### Setting the minimum direct gap of Sb2S3 (single layer) by adjusting the strain along a shortest lattice vector under uniaxial stress

The task is to find the strain along a shortest lattice vector under uniaxial stress at which Sb2S3 (single layer) has a minimum direct gap of 0.84 eV, to within 0.01 eV. The minimum direct gap is calculated with LDA in CP2K. We are restricted to runs at 0, +1.2, +2.4 and +4.8 %.

At +2.4 %, the first calculation gives 0.92 eV. This is too high, and a single run does not show which way to go, so a second run is made at +4.8 %. It gives 0.84 eV. Since this value lies within the tolerance, no further run is needed.